For 15 crystals that contain magnesium, the question is which one reaches a minimum direct gap of 3.87 eV within 0.09 eV. One candidate after another is calculated with SCAN, using GPAW 26.7.0. Structural relaxation preceded the calculations and was carried out with PBE. The table below gives the mean atomic mass of each candidate, which is available in advance.

```json
[
  {"candidate": "MgCd3S4", "structure": "Amm2", "mean atomic mass (u)": 61.22},
  {"candidate": "Mg3ZnO4", "structure": "Cmmm", "mean atomic mass (u)": 25.29},
  {"candidate": "MgZn2HgS4", "structure": "P3m1", "mean atomic mass (u)": 60.49},
  {"candidate": "Mg3HgSeS3", "structure": "P3m1", "mean atomic mass (u)": 56.08},
  {"candidate": "Mg2TeS", "structure": "P3m1", "mean atomic mass (u)": 52.07},
  {"candidate": "MgCdTe2", "structure": "R3m", "mean atomic mass (u)": 97.98},
  {"candidate": "Mg2GeSnO6", "structure": "R3", "mean atomic mass (u)": 33.59},
  {"candidate": "BaMg2P2", "structure": "P-3m1", "mean atomic mass (u)": 49.58},
  {"candidate": "MgZnO2", "structure": "Pmn2_1", "mean atomic mass (u)": 30.42},
  {"candidate": "CaMgAsBr", "structure": "Pmm2", "mean atomic mass (u)": 54.80},
  {"candidate": "SrMg2Sb2", "structure": "P-3m1", "mean atomic mass (u)": 75.95},
  {"candidate": "MgCdSe2", "structure": "R3m", "mean atomic mass (u)": 73.66},
  {"candidate": "MgZn3Se2S2", "structure": "P3m1", "mean atomic mass (u)": 55.31},
  {"candidate": "Mg3ZnO4", "structure": "P2_1/m", "mean atomic mass (u)": 25.29},
  {"candidate": "MgZn3S4", "structure": "Amm2", "mean atomic mass (u)": 43.59}
]
```

Earlier results for crystals that contain magnesium show that those with a higher mean atomic mass mostly have a smaller minimum direct gap, and this guides the choice.

Calculation begins with Mg2GeSnO6, which gives 2.96 eV. Too low a result leads to Mg3ZnO4 (Cmmm), a candidate with a lower mean atomic mass (25.29 u). The calculation gives 3.92 eV. That crystal meets the target of 3.87 eV, and the search stops here.